The question here is at which pressure the minimum direct gap of CaTi2PbO6 (P4/mmm) reaches 2.10 eV, within 0.01 eV. We answer it with PBEsol calculations in GPAW. Runs can be done at 0, 2, 4 and 8 GPa, but not at any setting in between or beyond.

We start at 4 GPa and get 2.14 eV.

We are above the target, and with only one run we cannot say which way to go. Trying 0 GPa gives 2.10 eV. This lies within the tolerance, and we stop here after two runs.